Among 11 films that contain iron we look for a crystal whose density of states near the Fermi level is 0.69 states/eV per atom to within 0.02 states/eV per atom. Each candidate is calculated separately with PBEsol, using GPAW.

The table below gives the mean nearest-neighbour distance of every candidate, taken from earlier calculations.

```
candidate       crystal structure                     film  mean nearest-neighbour distance (Å)
FeGe2(101)                 I4/mcm                    5.6 Å                               2.4202
Fe3Te4S2(010)                   –    9 Å, S at the surface                               2.3544
GaFe3(111)             Cu3Au type                    4.2 Å                               2.4299
RbZrFeAs2(100)              I-4m2                    6.3 Å                               2.6776
NbFeCoSi(110)               F-43m                    4.1 Å                               2.3592
InFeCo2(110)              Heusler                    8.3 Å                               2.4354
Fe3Co2Ni(110)              P4/mmm                    6.0 Å                               2.3816
Ti2FeS4(001)                 C2/m                   15.2 Å                               2.2795
Fe5Cu2(110)                     –  14 Å, Cu at the surface                               2.4245
Fe2Ni3(111)                     –  10 Å, Fe at the surface                               2.4512
FeTe2(010)                   Pnnm                    6.2 Å                               2.5114
```

For films that contain iron, earlier results indicate that a larger mean nearest-neighbour distance mostly goes with a higher density of states near the Fermi level. The search uses this relation.

1. First, GaFe3(111) is calculated, with a density of states near the Fermi level of 1.21 states/eV per atom.
2. The result is above the target. The next candidate should have a smaller mean nearest-neighbour distance, and Ti2FeS4(001) (mean nearest-neighbour distance 2.2795 Å) gives 0.50 states/eV per atom.
3. A linear estimate places the target near a mean nearest-neighbour distance of 2.3197 Å. The next candidate is Fe3Te4S2(010) (2.3544 Å), the closest of those remaining, with a result of 0.68 states/eV per atom.

This crystal is the one sought, and the search ends.